Finding the thickness of a film with (11-20) faces that gives Al2Ga2AsP3 (R3m) a target ionisation energy

The question here is at which thickness of a film with (11-20) faces the ionisation energy of Al2Ga2AsP3 (R3m) reaches 5.48 eV, within 0.01 eV, and we answer it with PBE calculations in Quantum ESPRESSO 7.5. Only the settings 3.9, 5.9, 7.9 and 9.8 Å are available for runs, so the search is limited to these.

At 3.9 Å, the first calculation yields 5.72 eV. Since the extreme setting we began with gave a value that was too high, the search could only proceed in one direction. Running 7.9 Å next gave 5.46 eV.

The target falls between the values at 3.9 Å and 7.9 Å. A run at 5.9 Å, in between, yields 5.48 eV. That does it: 5.9 Å gives 5.48 eV, within the tolerance of the target, after three runs altogether.

Here is the full list of runs from this page, kept in the order we ran them.

\begin{tabular}{lr}
\hline
thickness (Å) & ionisation energy (eV) \\
\hline
3.9 & 5.72 \\
7.9 & 5.46 \\
5.9 & 5.48 \\
\hline
\end{tabular}